This entry looks for an electron affinity of 4.06 eV, to within 0.10 eV, among 13 films with (11-20) faces that contain nitrogen, calculating one candidate at a time with HSE06@PBE in GPAW. Relaxation of the structures was done separately, with r2SCAN, ahead of these runs.

Band gaps for each candidate, from earlier calculations:

| candidate | crystal structure | film | band gap (eV) |
|---|---|---|---|
| NaCNO(11-20) | R3m | 8.6 Å | 5.85 |
| GaBN2(11-20) | P3m1 | 7.2 Å | 3.29 |
| MgSiN2(11-20) | R-3m | 8.5 Å | 3.65 |
| NaTaN2(11-20) | R-3m | 7.8 Å | 2.09 |
| AlBN2(11-20) | R3m | 7.1 Å | 3.40 |
| Ca2BrN(11-20) | R-3m | 3.7 Å | 1.97 |
| B2PN(11-20) | R3m | 8.6 Å | 1.19 |
| AlBPN(11-20) | P3m1 | 11.1 Å | 2.32 |
| InAlN2(11-20) | R3m | 8.3 Å | 1.83 |
| SrZn2N2(11-20) | P-3m1 | 7.1 Å | 1.40 |
| MgGeN2(11-20) | R3m | 4.8 Å | 1.81 |
| Al2GaN3(11-20) | P-3m1 | 8.7 Å | 1.71 |
| GaAlN2(11-20) | P3m1 | 7.9 Å | 3.38 |

For films with (11-20) faces that contain nitrogen, past results show a larger band gap usually together with a smaller electron affinity. Candidates are picked accordingly.

1. GaBN2(11-20) is calculated first and gives 2.77 eV.
2. Below target, so the next pick is Al2GaN3(11-20), whose band gap, 1.71 eV, is smaller. Result: 3.81 eV.
3. A linear estimate from the last two results places the target near a band gap of 1.33 eV. The closest remaining candidate is SrZn2N2(11-20) (1.40 eV), which gives 2.85 eV.
4. This goes the wrong way, with SrZn2N2(11-20) further from the target than the previous candidate. More than band gap matters here, and the search carries on. With the value too low, B2PN(11-20) comes next for its smaller band gap of 1.19 eV, and it gives 4.10 eV.

That matches the target within tolerance, and the search ends with this crystal.